Finding a crystal with a given ionisation energy among films that contain antimony

Of 16 films that contain antimony, which reaches an ionisation energy of 5.183 eV (tolerance 0.090 eV)? Each candidate is calculated in turn with PBE in VASP.

Candidates and their mean nearest-neighbour distance from prior calculations:

```
candidate          crystal structure                     film  mean nearest-neighbour distance (Å)
Al3Ga2InSb6(100)                  C2                    6.7 Å                               2.7033
Li2NbSbO6(11-20)                 R-3                    5.2 Å                               1.9177
CsSbF6(11-20)                    R-3                    8.2 Å                               2.0690
GaIn3Sb4(010)                     Cm                    4.6 Å                               2.7476
Sn2SbCl(11-20)                  R-3m                    9.0 Å                               2.8715
Al3GaSb2P2(11-20)                R3m                    8.3 Å                               2.4769
AlGaSbP(11-20)                   R3m                    6.2 Å                               2.4485
In2SbAs(11-20)                  P3m1                    9.1 Å                               2.7064
In3Sb2P(100)                   I-4m2                    9.1 Å                               2.7165
GaInSbP(11-20)                  P3m1                    4.3 Å                               2.4624
Al3GaSb4(11-20)                  R3m                   11.0 Å                               2.6814
AlGa2SbP2(010)                     –  12 Å, Sb at the surface                               2.3965
Al4SbAs2P(11-20)                   –   8 Å, Sb at the surface                               2.4483
Al2InSb3(010)                   Imm2                   13.5 Å                               2.7157
InSb3Te4Se2(010)                  Cm                    6.3 Å                               2.7268
Al4Sb2AsP(11-20)                 R3m                    8.4 Å                               2.5045
```

For films that contain antimony, mean nearest-neighbour distance and ionisation energy have mostly moved in opposite directions in earlier results: a larger mean nearest-neighbour distance, a lower ionisation energy. Candidates are picked accordingly. First candidate: In2SbAs(11-20), with an ionisation energy of 4.894 eV. A smaller mean nearest-neighbour distance should raise the result. Candidate Al3GaSb4(11-20) (2.6814 Å) gives 4.744 eV. The value for Al3GaSb4(11-20) went the wrong way. The mean nearest-neighbour distance is evidently not the only factor. Since the value is below the target, Al4Sb2AsP(11-20) follows, with its smaller mean nearest-neighbour distance of 2.5045 Å. It gives 5.074 eV. From a linear estimate the target lies at a mean nearest-neighbour distance of about 2.4461 Å. Al4SbAs2P(11-20), with 2.4483 Å, comes nearest of those left and gives 5.161 eV. This crystal is the one sought. Search complete.